Search over strain along [010] under uniaxial stress for a target mean nearest-neighbour distance of TiO2 (Pbca)

I wanted to find the strain along [010] under uniaxial stress at which the mean nearest-neighbour distance of TiO2 (Pbca) reaches 1.8901 Å, within 0.0005 Å, using PBE calculations in VASP. My runs are restricted to a fixed set of settings, namely -3, -1.5, 0, +1.5 and +3 %.

The first run, at 0 %, gave 1.8881 Å.

So far the result is too low. It is known that stretching a crystal usually moves its atoms apart. On that basis I continued with +3 %, which gave 1.8935 Å.

A straight line through the last two runs reaches the target at about +1.1 %. The nearest available setting is +1.5 %, which gave 1.8904 Å.

The result lies within the tolerance of the target, so no further runs are needed.